# Biaxial strain in the (001) plane as a handle on the density of BaSrRu2O6 (Imm2)

Which biaxial strain in the (001) plane gives BaSrRu2O6 (Imm2) a density of 6.90 g/cm³, within 0.01 g/cm³? Calculations with PBE in VASP will tell us. The runs available to us cover -2.4, -1.6, -0.8 and 0 %, and nothing in between.

At -0.8 %, the first calculation comes out at 6.79 g/cm³. We are too low at this point. The physics helps here: stretching a crystal usually lowers its density. So we move to -1.6 %, and that gives 6.85 g/cm³. A linear estimate from the last two runs points to about -2.27 %. Taking the nearest available setting, -2.4 %, we get 6.92 g/cm³. No available setting works. The target of 6.90 g/cm³ lies between the results for -2.4 % and -1.6 %, two neighbouring settings, yet both miss the tolerance. Of the two, -2.4 % is closest with 6.92 g/cm³. Drawing a line between them, we would hit the target near -2.17 %.